# LaLuO3 (R-3c): matching a target mean nearest-neighbour distance through the pressure

In this example we wanted to know at which pressure the mean nearest-neighbour distance of LaLuO3 (R-3c) reached 2.177 Å, within 0.003 Å. We answered this with PBEsol calculations in VASP. We restricted ourselves to 0, 4, 8, 12 and 16 GPa, because no calculations could be carried out at any other setting.

We started at 0 GPa and got 2.213 Å. We were too high at this stage. Since pressure usually brings the atoms closer together, we moved to 8 GPa, on the side that should correct this. That run gave 2.178 Å. The run at 8 GPa gave 2.178 Å, which met the target. In total we made two runs.